We sought to identify which of 14 crystals that contain arsenic has a shear modulus of 10.07 GPa, to within 2.00 GPa, by calculating the shear modulus of one candidate at a time with MACE-MPA-0 in MACE. Earlier calculations provide the formation energy of each candidate. These are collected in the following table.

```json
[
  {"candidate": "Na6BiAs", "structure": "P4/mmm", "formation energy (eV/atom)": -0.355},
  {"candidate": "AlGa2In3As6", "structure": "Cm", "formation energy (eV/atom)": -0.298},
  {"candidate": "Sc2AsPO8", "structure": "I-4m2", "formation energy (eV/atom)": -2.732},
  {"candidate": "Ga3B3AsN5", "structure": "Cm", "formation energy (eV/atom)": -0.317},
  {"candidate": "Al2GaIn3As6", "structure": "P-4m2", "formation energy (eV/atom)": -0.323},
  {"candidate": "Tl3AsSe2S", "structure": "Cm", "formation energy (eV/atom)": -0.324},
  {"candidate": "Ag8SbAs3", "structure": "Amm2", "formation energy (eV/atom)": 0.094},
  {"candidate": "Na2Mn2BiAs", "structure": "P4mm", "formation energy (eV/atom)": -0.152},
  {"candidate": "Al3Ga2AsN4", "structure": "Imm2", "formation energy (eV/atom)": -0.783},
  {"candidate": "TaNb4As5", "structure": "C2/m", "formation energy (eV/atom)": -0.326},
  {"candidate": "Al4GaAs5", "structure": "Imm2", "formation energy (eV/atom)": -0.461},
  {"candidate": "Ga5SbAs4P2", "structure": "R3", "formation energy (eV/atom)": -0.242},
  {"candidate": "AlGa5In2As8", "structure": "Cm", "formation energy (eV/atom)": -0.325},
  {"candidate": "Zn3AsP", "structure": "Pmm2", "formation energy (eV/atom)": -0.112}
]
```

Earlier data for crystals that contain arsenic suggest that the formation energy and the shear modulus vary in opposite directions: where the formation energy is higher, the shear modulus is mostly lower. The choice of candidates followed this pattern. The search started with Sc2AsPO8, yielding 64.44 GPa. With the result above the target, the search moved to Al3Ga2AsN4, whose formation energy is higher at −0.783 eV/atom, and obtained 65.33 GPa. The calculation for Al3Ga2AsN4 moved the result in the wrong direction, showing that other factors besides the formation energy play a part. The search went on. With the result above the target, the search moved to Ag8SbAs3, whose formation energy is higher at 0.094 eV/atom, and obtained 11.58 GPa. As the value lies within the tolerance, this is the crystal sought, found after three runs.